Candidates from a set of 8 crystals of space group P-6m2 are calculated in turn, with MACE-MPA-0 in MACE, until one has an elastic constant C12 within 3 GPa of 96 GPa.

Earlier calculations provide the following mean nearest-neighbour distance for the candidates.

```
candidate,mean nearest-neighbour distance (Å)
GaNi3Bi,2.436
HfTiN2,2.210
GdGaGe,2.690
CoRu2W,2.607
Ni4Te3Se,2.624
ZrHfCN,2.305
InNi3Bi,2.542
AlNi3Bi,2.430
```

The choice is guided by earlier results for crystals of space group P-6m2. In these, a larger mean nearest-neighbour distance mostly accompanies a lower elastic constant C12.

HfTiN2 is calculated first and gives an elastic constant C12 of 157 GPa. This is too high, so a crystal with a larger mean nearest-neighbour distance is next: AlNi3Bi, with 2.430 Å. It gives 115 GPa. By a linear estimate from the last two results, the target corresponds to a mean nearest-neighbour distance near 2.530 Å. InNi3Bi, with 2.542 Å, is the closest remaining candidate and gives 96 GPa. The search is complete. This crystal is the one that was looked for.